Goal: an elastic constant C33 of 182.08 GPa, within 10.00 GPa. Candidates: 9 crystals of space group P31m. Method: PBE in the unnamed plane-wave code, one candidate per run. Earlier calculations provide the mean nearest-neighbour distance. The table shows it for each candidate.

| candidate | mean nearest-neighbour distance (Å) |
|---|---|
| Al5GaSb6 | 2.6904 |
| Zn3Hg3TeSe3S2 | 2.5002 |
| Al5GaAs6 | 2.4780 |
| Al5GaN6 | 1.9074 |
| GaB5P6 | 2.0075 |
| Al5GaP6 | 2.3817 |
| Zn6Te2SeS3 | 2.4257 |
| Al6As3P2N | 2.2149 |
| Mg6Te2SeS3 | 2.5367 |

Earlier results for crystals of space group P31m show that a larger mean nearest-neighbour distance mostly goes with a lower elastic constant C33. We use this to choose.

The calculation for Zn3Hg3TeSe3S2 comes first. It gives an elastic constant C33 of 92.60 GPa.

The value is too low. A smaller mean nearest-neighbour distance should help, so we try Al6As3P2N (2.2149 Å). It gives 175.47 GPa.

This is the crystal we were looking for.